**MnNi (Amm2): pressure required for a target mean nearest-neighbour distance**

We seek the pressure at which the mean nearest-neighbour distance of MnNi (Amm2) reaches 2.414 Å within 0.003 Å, using calculations with SevenNet-l3i5 in SevenNet 0.13.0. Computations were restricted to 0, 5, 10 and 15 GPa.

At 0 GPa, the first run yields 2.468 Å. Because pressure usually brings the atoms closer together, a value that is too high calls for 10 GPa. This gives 2.429 Å. From a straight line through the last two results, the target lies at about 13.8 GPa. We run at 15 GPa, the nearest setting available, and obtain 2.416 Å. The target of 2.414 Å is thus met within tolerance, after three runs.